## CuPt3 (Pmmm): mean nearest-neighbour distance as a function of strain along [001] under uniaxial stress

The aim was to find the strain along [001] under uniaxial stress at which the mean nearest-neighbour distance of CuPt3 (Pmmm) reached 2.65 Å, within 0.01 Å. This was determined by calculations with PBE in Quantum ESPRESSO. No settings other than -2.4, -1.2, 0, +1.2 and +2.4 % could be used for the runs.

The first run, at 0 %, gave 2.71 Å.
The current value was too high, and because stretching a crystal usually moves its atoms apart, the search turned to the side this implied. At −1.2 % the result was 2.68 Å.
A straight line through the last two results reached the target at about −2.4 %. The nearest available setting was −2.4 %, which gave 2.65 Å.
As this was within the tolerance, the search stopped at that point.